Which pressure gives NbW2CN2 (P3m1) a volume per atom of 12.383 Å³? A deviation of up to 0.020 Å³ is accepted. The volume per atom is calculated with PET-OMat-S in UPET 0.3.1. Calculations can be done for 0, 2, 4 and 8 GPa and for no other setting.

The first setting tried is 0 GPa. It yields 12.768 Å³. The value so far is too high. Since pressure lowers the volume per atom, the next setting is 2 GPa. It gives 12.665 Å³. A straight line through the last two results points to 7.5 GPa. The nearest setting we can use is 8 GPa. It gives 12.376 Å³. That is within the tolerance, so no further run is needed. Total: three runs.